## The band gap of crystals of space group C2/c that contain oxygen: locating a target value

Among 11 crystals of space group C2/c that contain oxygen, one is to be found whose band gap equals 5.797 eV within a tolerance of 0.200 eV. The candidates are calculated one after another, with LDA in Quantum ESPRESSO 7.5. The calculations were performed on structures previously relaxed with r2SCAN.

Values of mean atomic mass, already available for all candidates, are listed here.

| candidate | mean atomic mass (u) |
|---|---|
| LiInSi2O6 | 27 |
| NaLiNb2O6 | 31 |
| LiNbO3 | 30 |
| Hf2N2O | 80 |
| NaSbO2 | 44 |
| Al2SiO5 | 20 |
| InCuO | 65 |
| YTaO4 | 56 |
| SiO2 | 20 |
| NaNbO3 | 33 |
| Al2Ge2O7 | 28 |

Earlier results for crystals of space group C2/c that contain oxygen show that those with a higher mean atomic mass mostly have a smaller band gap. This is used to guide the choice of the next candidate.

1. The first candidate is NaNbO3, and its band gap is found to be 3.700 eV.
2. A value below the target calls for a crystal with a lower mean atomic mass. The choice falls on Al2SiO5 (20 u), which yields 5.936 eV.

The crystal sought has thus been found, after two runs.